### Searching crystals that contain platinum for a chosen density

The task: find, among 13 crystals that contain platinum, a crystal whose density comes within 0.3 g/cm³ of 17.7 g/cm³. The unnamed code computes one candidate after the other with PBE.

For each candidate, the table lists the mean atomic mass, which is known beforehand.

| candidate | structure | mean atomic mass (u) |
|---|---|---|
| Pt3Ir5Si8 | Cm | 111 |
| Al4NiAgPt2 | Amm2 | 83 |
| FePt3 | P4/mmm | 160 |
| Fe2CoPt | Immm | 91 |
| Pt2Ge | I4/mmm | 154 |
| MnFeNi5Pt | Pmm2 | 75 |
| InPt5Si | P4/mmm | 160 |
| PtIrSi2 | Pmn2_1 | 111 |
| FeCoNiPt | R3m | 92 |
| PtIr3Si2Ge2 | Amm2 | 122 |
| CsKPtC2 | P3m1 | 78 |
| FeNi6Pt | Cmcm | 75 |
| MnFe3CoPt3 | P-4m2 | 108 |

Among crystals that contain platinum, a higher mean atomic mass mostly goes with a higher density, according to earlier results. The search uses this to pick its next candidate. The first candidate is Pt2Ge, and its density comes out at 15.0 g/cm³. That is too low, so we pick a crystal with a higher mean atomic mass: FePt3, with 160 u. It gives 17.9 g/cm³. With that, the search finds its crystal and ends.